## The pressure at which TiMnO3 (R3c) reaches a target maximum atomic spin moment

The aim is to find the pressure that gives TiMnO3 (R3c) a maximum atomic spin moment of 4.15 μB, to within 0.01 μB. We run calculations with PBEsol in VASP 6.6.1 to find it. Only the following settings are possible for the runs: 0, 2, 4 and 8 GPa.

We begin with a run at 2 GPa. It gives 4.13 μB. This is below the target. We cannot yet tell which way to move. A second run at 8 GPa gives 4.04 μB.

A linear estimate from the last two runs gives about 0.7 GPa. The closest setting we have is 0 GPa. The run there gives 4.15 μB. So the target of 4.15 μB is met within the tolerance. It took three runs.